Search over biaxial strain in the (0001) plane for a chosen mean nearest-neighbour distance of W4Te3Se5 (P3m1)

The aim was to find the biaxial strain in the (0001) plane at which the mean nearest-neighbour distance of W4Te3Se5 (P3m1) reached 2.5686 Å, within 0.0010 Å. Calculations with PBE+D3(BJ) in VASP 6.6.1 were used. Runs were possible only at -3.6, -2.4, -1.2 and 0 %.

Run 1 was made at 0 % and gave 2.5873 Å. It is known that stretching a crystal usually moves its atoms apart. Because the current value was too high, -2.4 % was chosen next. It gave 2.5740 Å. From a straight line through the last two points, the target lay at about -3.4 %. A run at the nearest available setting, -3.6 %, returned 2.5682 Å. As this lay within the tolerance, the search stopped here, having used three runs.